We look for a crystal with a change in volume per atom of 0.324 % within 0.070 % among 12 point defects in crystals that contain arsenic. Each candidate gets its own PBE calculation in GPAW. The table below lists the distance to the site's neighbours for each candidate, taken from earlier calculations.

```
candidate,crystal structure,defect,mean distance to neighbours (Å)
RuAs2,Pnnm,"Rh-doped, cell of 24 atoms",2.503
In4AsP3,R3m,"Sb-doped, cell of 32 atoms",2.763
Al2In2AsP3,R3m,"Zn-doped, cell of 32 atoms",2.454
TaNb2AsP2,Cm,"Si-doped, cell of 36 atoms",2.596
Al3As2P,Imm2,"Cd-doped, cell of 30 atoms",2.596
Al4InAs2P3,R3m,"Se-doped, cell of 30 atoms",2.584
Al8As5P3,Cm,"Se-doped, cell of 32 atoms",2.557
ZnGeAs2,I-42d,"S-doped, cell of 32 atoms",2.485
In4As3P,P-42m,"Sn-doped, +1.6% biaxial strain in the (001) plane, cell of 32 atoms",2.794
Cd2As2O7,C2/m,"Cl-doped, cell of 33 atoms",2.850
Al3Ga4As7,Cm,"Si-doped, cell of 28 atoms",2.449
B2AsN,P-4m2,"S-doped, cell of 32 atoms",1.936
```

To choose candidates, we use a trend from earlier results: among point defects in crystals that contain arsenic, a larger distance to the site's neighbours mostly comes with a larger change in volume per atom.

First we compute S-doped ZnGeAs2 and find a change in volume per atom of 0.208 %. The value lies below the target, so the next candidate has a larger distance to the site's neighbours: Rh-doped RuAs2 at 2.503 Å, giving 0.393 %. The result satisfies the target 0.324 %, so the search ends here. It takes two runs.